### Search over pressure for a given volume per atom of Co5Ir (Amm2)

This part of the data set records a search for the pressure that brings the volume per atom of Co5Ir (Amm2) to 11.41 Å³, to within 0.02 Å³, using calculations with PBE in VASP. Calculations in this data set can be run only at 0, 1.5, 3 and 6 GPa, and no intermediate settings are available.

The search begins at 1.5 GPa, where the result is 11.50 Å³. The value so far was too high, and since pressure lowers the volume per atom, the search moved to 6 GPa, which gave 11.28 Å³. From a straight line through the previous two points, the target should lie at about 3.3 GPa. The run at 3 GPa, the closest setting available, returns 11.42 Å³. This meets the target of 11.41 Å³ within the tolerance, and the search stopped after three runs in total.